## Search over share of Pb replaced by Sn for a target lattice parameter a of PbSe (rock salt)

This search looks for the share of Pb replaced by Sn at which PbSe (rock salt) reaches a lattice parameter a of 6.153 Å, within 0.008 Å. I ran the calculations with PET-MAD-S 1.6 in UPET. I can only run calculations at the following settings: 0, 25, 50, 75 and 100 %.

The first run, at 50 %, gave 6.113 Å. The value is below the target. To find the direction, I tried 0 %, which gave 6.187 Å.

From a straight line through the last two runs I expected the target near 23 %. The run at 25 %, the nearest setting, gave 6.151 Å. With 6.151 Å at 25 %, the target of 6.153 Å is met after three runs.